Task: find which of 10 crystals that contain tin has a minimum direct gap of 0.598 eV, within 0.090 eV. The minimum direct gap is calculated for one candidate at a time, with r2SCAN+SOC in VASP 6.6.1. Geometry relaxation was done with a different method, r2SCAN, before these calculations. Candidates and their known mean atomic mass:

| candidate | mean atomic mass (u) |
|---|---|
| Si2Ge3Sn (Imm2) | 65 |
| Si3Sn (P-4m2) | 51 |
| TiPt2SnS8 (C2/m) | 68 |
| CsSnBr3 (cubic perovskite) | 98 |
| SrCaSn2O6 (P4/mmm) | 46 |
| SiSn (C2/m) | 73 |
| SnO2 (fluorite) | 50 |
| TiSnF6 (Fm-3m) | 35 |
| SrSnO3 (cubic perovskite) | 51 |
| Ge2SnN4 (Pm) | 46 |

Earlier results for crystals that contain tin show that a higher mean atomic mass mostly goes with a smaller minimum direct gap. This guides the choice. Start: SnO2, with a minimum direct gap of 2.254 eV. The result is above target. We move to a higher mean atomic mass and pick SiSn (73 u). Result: 0.536 eV. This is the crystal in question, and the search is done.